## Dependence of the volume per atom of KLaSn2O6 (P4/mmm) on pressure

The question is which pressure brings the volume per atom of KLaSn2O6 (P4/mmm) to 12.733 Å³, within 0.030 Å³. It is answered by r2SCAN calculations carried out with VASP. Runs are available at 0, 2.5, 5, 7.5 and 10 GPa and at no intermediate or further settings.

At 7.5 GPa, the first calculation gives 12.892 Å³. The result so far is too high. Since pressure lowers the volume per atom, the next run used 10 GPa, which gave 12.739 Å³. The result is within the tolerance, which ends the search. In total, two runs were needed.